To find out at which biaxial strain in the (110) plane the band gap of Rb2SnBr6 (Fm-3m) equals 1.12 eV to within 0.01 eV, a series of WC calculations was run in FLEUR. All calculations were done on structures that had previously been relaxed with PBEsol. Only the settings -1.5, 0, +1.5 and +3 % were available for the runs.

At +1.5 %, the first calculation gives 1.14 eV.

As the value so far is too high and one run gives no direction, a second calculation at 0 % was carried out, with the result 1.11 eV.

This meets the target of 1.12 eV within the tolerance, which brought the search to an end.